Calculations with PET-OMat-S in UPET determine at which strain along [010] under uniaxial stress the volume per atom of WMo (Amm2) reaches 15.93 Å³ within 0.01 Å³. The accessible settings are limited to -1.5, -0.75, 0, +0.75 and +1.5 %.

Starting at 0 %, the result is 15.98 Å³. The current value is too high, and stretching a crystal usually gives it more volume. Accordingly, -0.75 % is tried next and yields 15.93 Å³. The result matches the target of 15.93 Å³ within tolerance, and no further runs are needed.